Using PBEsol in VASP 6.6.1, we vary the pressure for CuAg4AuSn4 (Pm) until its density comes to 9.8 g/cm³, within 0.1 g/cm³. We can run the calculations at 0, 1, 2 and 4 GPa, and at no other settings.

Our first run is at 0 GPa. It yields 9.4 g/cm³. The current result is too low. We know that pressure raises the density, so we move to 2 GPa, and the value there is 9.6 g/cm³.

A linear estimate from the last two runs puts the target near 4.0 GPa. We run at 4 GPa, the closest setting available, and get 9.8 g/cm³. That is within the tolerance, which ends the search after three runs.